Calculations with PBEsol in the unnamed code were used to find the shear strain between [0001] and [1-100] at which GeSnTeSe (R3m) attains a band gap of 0.35 eV, within 0.01 eV. The crystal structures had previously been relaxed with PBE. The settings available for the runs are limited to 0, +1.12, +2.25 and +3.38 %.

At 0 %, the first calculation yielded 0.40 eV.

Since the first run, at the outermost setting, gave too high a value, only one direction was left open. Accordingly, +2.25 % was examined next, and 0.29 eV was obtained.

By a linear estimate, the target is reached at about +1.0 %. The run at the nearest setting, +1.12 %, yielded 0.34 eV.

As this falls within the tolerance, no further settings were examined.